Runs with SCAN in GPAW determine the biaxial strain in the (110) plane at which MgZn2CdSe4 (P-42m) has a minimum direct gap of 1.610 eV, within 0.010 eV. Before these calculations, a relaxation with PBE fixed the crystal structures. Runs are possible at 0, +0.8, +1.6 and +2.4 % only.

The search begins at 0 %, which yields 1.690 eV.

The first result, from a setting at the end of the range, lies above the target. The remaining settings all lie on one side, and the search picks +0.8 % from them. This run returns 1.606 eV.

With this result inside the tolerance, the search concludes after two runs.

Interpolation between the runs places exactly 1.610 eV at about +0.762 %.